To find the pressure at which BN (R3m) has a band gap of 4.495 eV (within 0.010 eV), calculations were run with r2SCAN+rVV10 using VASP 6.6.1. The settings covered by the runs are 0, 1.5, 3 and 4.5 GPa. No other settings can be checked with this data.

A first run is made at 4.5 GPa. It gives 4.418 eV. The search started at one end of the available settings. That first value is too low, so the remaining candidates all lie on one side, and 3 GPa comes next. Its result is 4.470 eV. The direction was right, but the step was too short. The next run, at 1.5 GPa, gives 4.533 eV. No available setting gives a result close enough to 4.495 eV. The target lies between the results of two neighbouring settings, 1.5 GPa and 3 GPa, and neither is within the tolerance. 3 GPa comes closest, with 4.470 eV. On a straight line between the two results, the target falls at about 2.4 GPa.